Using vdW-DF-cx in VASP 6.6.1, we search for the pressure at which the lattice parameter c of Sn2AsI (R-3m) equals 22.03 Å to within 0.04 Å. We should keep in mind that runs are possible only at 0, 1.5, 3 and 6 GPa.

The first run, at 0 GPa, gives 22.57 Å. So far the result is too high. Physics tells us that pressure usually shortens the lattice parameters, and following that hint we move to 3 GPa, where the value comes out at 22.15 Å. Going on in the same direction, to 6 GPa, because the last step did not go far enough, we obtain 21.95 Å. Between the neighbouring settings 3 GPa and 6 GPa the result passes through the target of 22.03 Å, but neither of them lands within the tolerance. The best we can offer is 6 GPa, at 21.95 Å. A straight line through the two results suggests that the target corresponds to roughly 4.8 GPa.